**Which strain along [010] under uniaxial stress gives Y4AsClO4 (P2/m) the uniaxial stress I wanted**

To find the strain along [010] under uniaxial stress that brings the uniaxial stress of Y4AsClO4 (P2/m) to −1.5 GPa (within 0.1 GPa), I ran a series of r2SCAN calculations in VASP. I can only run the calculations at -1, -0.5, +0.5 and +1 %, so the answer has to come from one of those settings.

My first run was at +0.5 %, which gives 0.7 GPa.

The result so far is too high, and more stretching needs more tensile stress. That points to −1 %, and the run there gave −1.5 GPa.

That meets the target within the tolerance, after two runs.